Searching crystals that contain sulfur for a chosen band gap

Among 15 crystals that contain sulfur, we search for one whose band gap equals 2.1 eV to within 0.1 eV. Each candidate is calculated in turn with PBE+D3(BJ) in SIESTA 5.4.2. As a starting point, the following table gives the volume per atom of each candidate, taken from earlier calculations.

| candidate | structure | volume per atom (Å³) |
|---|---|---|
| Mg2Zn2Cd2S5O | Cm | 20.651 |
| ZnS | wurtzite | 19.849 |
| Al2GaSe2S | Cm | 23.788 |
| SnSeS | Cm | 24.635 |
| Cd7HgTe2S6 | P3m1 | 27.009 |
| CdHg5S6 | Pm | 26.025 |
| Bi2S3 | Pnma | 24.686 |
| CdHgS2 | P3m1 | 25.960 |
| MgZn3TeS3 | P3m1 | 22.675 |
| Zn4S3O | P3m1 | 17.839 |
| In4TeSe2S | P3m1 | 30.203 |
| Sn3Se5S | R3 | 25.406 |
| InS | P-6m2 | 26.362 |
| AlAgS2 | P3m1 | 18.175 |
| CaZn6CdS8 | P-42m | 21.665 |

Earlier results for crystals that contain sulfur show that those with a larger volume per atom mostly have a smaller band gap. This trend guides the choice among the candidates.

The first candidate is ZnS, and its band gap comes out as 2.4 eV. Being above the target, this result leads us to CaZn6CdS8, which has a larger volume per atom of 21.665 Å³. The calculation returns 2.1 eV. That crystal meets the target within the tolerance, so the search concludes here, having taken two runs.